This search looks among 16 crystals of space group I4/mmm for a density of 3.1 g/cm³ within 0.3 g/cm³. Each candidate is calculated in turn with PBE+D3(BJ) in GPAW. The mean atomic mass is already known for each candidate and is listed below.

| candidate | mean atomic mass (u) |
|---|---|
| LiCu2P2 | 39.2 |
| KI3 | 104.9 |
| PtAs2 | 115.0 |
| Cs2InAgBr2Cl4 | 79.0 |
| Zr2CS2 | 51.7 |
| NbAs2 | 80.9 |
| Zn3Pb2P2O2 | 78.3 |
| CaCu2P2 | 45.8 |
| PdBi2 | 174.8 |
| Al2Cd | 55.5 |
| LaAl4 | 49.4 |
| KZn2Al2 | 44.8 |
| TlI3 | 146.3 |
| SrAl4 | 39.1 |
| CsZn2Al2 | 63.5 |
| WN | 98.9 |

Earlier results for crystals of space group I4/mmm show that those with a higher mean atomic mass mostly have a higher density. This guides the choice among the candidates. Starting with LaAl4, the calculation gives 4.0 g/cm³. Since the result is too high, SrAl4 is chosen next for its lower mean atomic mass of 39.1 u, and it gives 3.0 g/cm³. The search is complete after two runs, since this crystal meets the target.